Search among crystals with the wurtzite structure for a given minimum optical phonon frequency

To find which of 12 crystals with the wurtzite structure has a minimum optical phonon frequency of 86.0 cm⁻¹ within 5.0 cm⁻¹, I calculated the candidates one by one using UPET at the PET-MAD-S 1.6 level. I list below the mean nearest-neighbour distance of the candidates, as known from earlier calculations.

```
candidate  mean nearest-neighbour distance (Å)
GaAs                                      2.46
VN                                        1.88
WN                                        1.97
LiI                                       2.77
MgS                                       2.45
LiF                                       1.86
HgS                                       2.57
AlP                                       2.37
LiCl                                      2.37
ZnSe                                      2.45
InAs                                      2.64
TaN                                       1.97
```

Among crystals with the wurtzite structure, a larger mean nearest-neighbour distance has mostly gone with a lower minimum optical phonon frequency in earlier results. This guided the choice of candidates.

A first calculation for VN gave 146.6 cm⁻¹. This is too high, so I turned to a crystal with a larger mean nearest-neighbour distance: AlP, whose mean nearest-neighbour distance is 2.37 Å. It gave 113.3 cm⁻¹. A straight line through the last two results put the target at a mean nearest-neighbour distance of about 2.77 Å. Of the remaining candidates, LiI came nearest (2.77 Å) and gave 31.1 cm⁻¹. I estimated the required mean nearest-neighbour distance at about 2.50 Å with a straight line through the last two points. GaAs, at 2.46 Å, was the closest match left and gave 63.0 cm⁻¹. To bring the value up, I chose MgS, whose mean nearest-neighbour distance is smaller at 2.45 Å. Its result was 88.8 cm⁻¹. With this result inside the tolerance, this crystal is the one sought, found after five runs.